The aim was to find which of 10 crystals that contain cadmium has a formation energy of -0.829 eV/atom to within 0.030 eV/atom. Candidates were calculated one after another with VASP at the PBEsol level. Values of the mean nearest-neighbour distance are available from earlier calculations for all candidates and are collected in the following table.

\begin{tabular}{lrr}
\hline
candidate & structure & mean nearest-neighbour distance (Å) \\
\hline
Cd2PI & P3m1 & 2.5928 \\
CdAg2SnSe2S2 & Aem2 & 2.4845 \\
Cd2TeSe & Cm & 2.6877 \\
Zn3Cd2SeS4 & R3m & 2.3853 \\
In8CdAu & C222 & 2.8451 \\
Cd7Se6S & Imm2 & 2.6049 \\
CdTe & P3\_121 & 2.8356 \\
CdAu2GeTe4 & Amm2 & 2.6890 \\
Mg2Cd2HgS5 & R3m & 2.4854 \\
CdTe4S & Pmn2\_1 & 2.6988 \\
\hline
\end{tabular}

Candidates were selected with the help of earlier results for crystals that contain cadmium, which show that a larger mean nearest-neighbour distance mostly coincides with a higher formation energy. Initially, In8CdAu was calculated, and its formation energy was found to be -0.033 eV/atom. This result is too high, so a crystal with a smaller mean nearest-neighbour distance was chosen next: Mg2Cd2HgS5, whose mean nearest-neighbour distance is 2.4854 Å. It gave -0.843 eV/atom. Agreement within the tolerance was thereby obtained, and the search among the crystals was ended after two runs.